**Search among films that contain sulfur for a chosen electron affinity**

Question: which of 8 films that contain sulfur has an electron affinity of 3.81 eV, within 0.02 eV? Method: r2SCAN in the unnamed plane-wave code, one candidate per run. All calculations start from structures that had been relaxed with PBEsol.

For each candidate, the band gap is known from earlier calculations. The values follow.

```
candidate,crystal structure,film,band gap (eV)
Cd4As2S(11-20),P3m1,8.9 Å,1.1
Zn2CdHgS4(11-20),P3m1,5.9 Å,2.4
Hg5Te2Se2S(11-20),R3m,8.8 Å,0.9
Zn4CdS5(11-20),R3m,3.8 Å,3.0
MgCdSeS(11-20),P3m1,8.3 Å,2.9
Zn5Te2S3(100),C2,17.8 Å,1.6
Zn4Se3S(11-20),R3m,9.8 Å,2.5
In2CuAgS4(100),I-4,11.2 Å,1.2
```

The choice is guided by earlier results for films that contain sulfur. In these, a larger band gap mostly comes with a smaller electron affinity. Starting with Cd4As2S(11-20) gives 4.13 eV. Above the target. The search turns to Zn5Te2S3(100), whose band gap is 1.6 eV, a larger value. Its result is 4.07 eV. Too high. Zn2CdHgS4(11-20) is chosen next for its larger band gap of 2.4 eV. The result is 3.81 eV. This crystal is the match. The search took three runs.